Among 12 point defects in crystals that contain zinc, a crystal with a maximum gap near the Fermi level of 0.8 eV, within 0.1 eV, was sought. Candidates were calculated one after another with PBEsol in SIESTA.

The distance to the site's neighbours of each candidate was already known from earlier calculations and is listed below.

| candidate | crystal structure | defect | mean distance to neighbours (Å) |
|---|---|---|---|
| ZnSiN2 | P3m1 | 25% In, −0.75% biaxial strain in the (0001) plane | 2.0990 |
| Ba2ZnMoO6 | Fm-3m | N-doped, cell of 40 atoms | 1.9345 |
| MgZnO2 | P3m1 | Sn-doped, cell of 36 atoms | 2.2895 |
| ZnS | P6_3mc | Ti-doped, cell of 36 atoms | 2.3977 |
| Sc2ZnSnO6 | R3 | 8.33% N | 2.1869 |
| ZnCd2Te3 | P3m1 | Ga-doped, cell of 24 atoms | 2.7735 |
| Zn2Cd2TeSe3 | P3m1 | 12.5% Al | 2.5299 |
| ZnCdTe2 | R3m | 14.3% Mn | 2.7156 |
| Zn2SeS | R3m | Sb-doped, cell of 28 atoms | 2.7932 |
| Mg3ZnF8 | Pmmm | Al-doped, cell of 36 atoms | 1.8634 |
| Zn3SeS2 | R3m | 8.33% Cl | 2.5479 |
| Zn4Te2SeS | P3m1 | Cd-doped, cell of 32 atoms | 2.6497 |

Among point defects in crystals that contain zinc, earlier results had shown that a larger distance to the site's neighbours was mostly accompanied by a smaller maximum gap near the Fermi level. I used this to choose the next candidate.

1. The search began with Zn3SeS2 with 8.33% Cl, which gave 1.5 eV.
2. As the result lay above the target, ZnCdTe2 with 14.3% Mn was taken next for its larger distance to the site's neighbours of 2.7156 Å, and it gave 0.8 eV.

It was thus the crystal the search had aimed at, and no further candidates were examined.